The aim is to find the biaxial strain in the (001) plane that brings the density of SrRuO3 (I4/mcm) to 6.439 g/cm³ with a tolerance of 0.008 g/cm³. Calculations are carried out at the PBE level in VASP. No settings other than -2.4, -1.6, -0.8 and 0 % were included in the calculations.

Starting at −0.8 %, we obtain 6.389 g/cm³.

The present value is too low. Because stretching a crystal usually lowers its density, the appropriate next setting is −2.4 %, and this yields 6.497 g/cm³.

The last two runs, joined by a straight line, indicate a setting of about −1.54 %. The nearest available choice is −1.6 %, returning 6.444 g/cm³.

With 6.444 g/cm³ at −1.6 %, the target is met after three runs.